# Finding the biaxial strain in the (001) plane that gives RuSb2 (Pnnm) the wanted volume per atom

The task is to find out at which biaxial strain in the (001) plane the volume per atom of RuSb2 (Pnnm) equals 21.776 Å³, within 0.060 Å³, using calculations with r2SCAN in VASP. One practical point before we go on: calculations can be done only at -2, -1, 0, +1 and +2 %.

Our first run is at -1 %. It gives 21.184 Å³. The value so far is too low. Since stretching a crystal usually gives it more volume, the next run uses +1 %, and it gives 21.810 Å³. Good, that lies within the tolerance of the target value. The search ends here.